At which share of In replaced by Ga does InAs (zinc blende) have a density of 5.52 g/cm³? Tolerance 0.01 g/cm³. Runs use PET-OMAD-S in UPET. The available settings are 0, 25, 50, 75 and 100 %. Nothing in between can be run.

At 75 % the value is 5.38 g/cm³.

Too low. One run does not show which way to go. Second run at 25 %: 5.52 g/cm³. Close enough to 5.52 g/cm³. Search done after two runs.